Among 13 crystals of three elements, we look for one with a degree of spin polarisation near the Fermi level of 95.0 % within 3.0 %, calculating candidates one at a time with PW91 in GPAW. Before the calculations, each structure was relaxed with PBE.

Known values of mean atomic mass for the candidates are given below.

```
candidate,mean atomic mass (u)
TiVO4 (I-4m2),27.13
Fe2CoPd (P-6m2),69.26
MnIr3N (Pm-3m),129.12
Fe4Co3Pt (Cmmm),74.41
KMnP (P4/nmm),41.67
MnFe2Ni3 (P2/m),57.12
CoNi2Pd (P-6m2),70.68
CoCuPd (P3m1),76.30
CoPdGe (P3m1),79.33
Ni2AuIr (Pmmm),126.64
MnRh2Ge (Heusler),83.35
InCoNi (P6_3/mmc),77.48
Ru4SiGe (P-6m2),84.17
```

Previous results for crystals of three elements link a higher mean atomic mass mostly to a lower degree of spin polarisation near the Fermi level, and the choice is based on this. MnIr3N comes first and gives 5.3 %. The value falls short of the target, so KMnP, with a lower mean atomic mass of 41.67 u, comes next and gives 44.9 %. Being too low, the result calls for a lower mean atomic mass. TiVO4, with 27.13 u, gives 95.0 %. It is thus the crystal sought, identified after three runs.